# A screen of crystals that contain nitrogen for a chosen band gap

We screened 11 crystals that contain nitrogen for a band gap of 2.2 eV, within 0.1 eV, by calculating one candidate at a time with RPBE in VASP. The calculations were carried out on structures relaxed with PBEsol. For all candidates, the mean atomic mass was available beforehand and is listed below.

```
candidate,mean atomic mass (u)
Mo2N (R-3m),69
YSc2In2N5 (R-3m),48
Y2ScAlIn4N8 (P3m1),51
CsTiCuN2 (P-4m2),54
Zr2HfN3 (P-6m2),67
Y6ScAlN8 (C2/m),45
BaSiN2 (Cmce),48
Zr3CN2 (P-3m1),52
Si5GeN8 (Pm),23
Sc3In2N5 (Immm),43
ScAlGaN3 (Imm2),31
```

Candidates were chosen according to earlier findings for crystals that contain nitrogen, in which a higher mean atomic mass mostly accompanied a smaller band gap.

We began with Zr3CN2, which gave 0.0 eV. To raise the result, we selected ScAlGaN3, whose mean atomic mass of 31 u was lower, and obtained 1.7 eV. The last two results, joined by a straight line, pointed to a mean atomic mass of about 25 u. Among those left, Si5GeN8 was closest at 23 u, and it gave 4.1 eV. The interval from 23 u to 31 u in mean atomic mass was indicated by the results and the search rule as the location of the wanted crystal. No untried candidate lay within it, so the search was closed. The closest computed value was that of ScAlGaN3, 1.7 eV.